We need the biaxial strain in the (001) plane that brings the minimum direct gap of ZnS (zinc blende) to 1.799 eV, within 0.020 eV. Runs are made with PBE in CP2K. Results can be obtained only for -1.5, 0, +1.5 and +3 %.

The first run is at 0 %. It gives 1.968 eV. Above target. We try +3 % to learn which way to move. It gives 1.726 eV. The last two points, joined by a straight line, hit the target near +2.1 %. Next run: +1.5 %. Result: 1.843 eV. The target 1.799 eV sits between the results for +1.5 % and +3 %. These settings are neighbours, and no setting lies between them. Neither result is within the tolerance. Best result: 1.843 eV, from +1.5 %. Estimated crossing point on a straight line: about +2.1 %.